# Setting the mean nearest-neighbour distance of Si5Ge (P2/m) through the pressure

Calculations with PBEsol in VASP are used to find at which pressure the mean nearest-neighbour distance of Si5Ge (P2/m) comes to 2.333 Å, within 0.001 Å. The choice of setting is limited to 0, 1, 2 and 3 GPa.

A first calculation at 0 GPa yields 2.357 Å. The current result is too high. It is known that pressure usually brings the atoms closer together. This points to 1 GPa, which gives 2.349 Å. A straight line through the last two runs reaches the target at about 3.0 GPa. The nearest available setting is 3 GPa. It gives 2.333 Å. The result meets the target of 2.333 Å within the tolerance. The search ends after three runs.

The table below lists all runs in the order they were made.

```
pressure (GPa)  mean nearest-neighbour distance (Å)
0                                             2.357
1                                             2.349
3                                             2.333
```